This part searches for a value of the pressure that brings the lattice parameter a of MgAg (CsCl type) to 3.15 Å. Results within 0.01 Å count as a match. The method is PBE, and the program is Quantum ESPRESSO 7.5. We were limited to runs at 0, 4, 8, 12 and 16 GPa.

I started at 4 GPa. This gives 3.27 Å. So far the result is too high. Since pressure usually shortens the lattice parameters, the next setting should be 12 GPa. The run with 12 GPa gives 3.19 Å. Following a straight line through the last two points, the target lies near 16.0 GPa. The next run is therefore at 16 GPa. It gives 3.15 Å. This value is close enough to 3.15 Å. No further runs are needed.